Search over pressure for a given mean nearest-neighbour distance in HfV (WC type)

At which pressure does the mean nearest-neighbour distance of HfV (WC type) reach 2.7909 Å, within 0.0020 Å? This is answered with PBEsol calculations in GPAW. The accessible settings are limited to 0, 5, 10 and 20 GPa, and no intermediate values can be run.

At 0 GPa, the first run gives 2.8462 Å. Physically, pressure usually brings the atoms closer together. The value so far being too high, the next run uses 5 GPa and produces 2.8198 Å.

Next, a linear estimate through the last two runs gives about 10.5 GPa, so the run is made at 10 GPa, the nearest available. It gives 2.7965 Å. The last step went the right way but not far enough, so the next run is at 20 GPa, further on. It gives 2.7857 Å. Between the neighbouring settings 10 GPa and 20 GPa lies the target of 2.7909 Å, but neither result is within the tolerance. The nearest result belongs to 20 GPa, at 2.7857 Å. Interpolating linearly between the two gives about 15.2 GPa as the point where the target would be reached.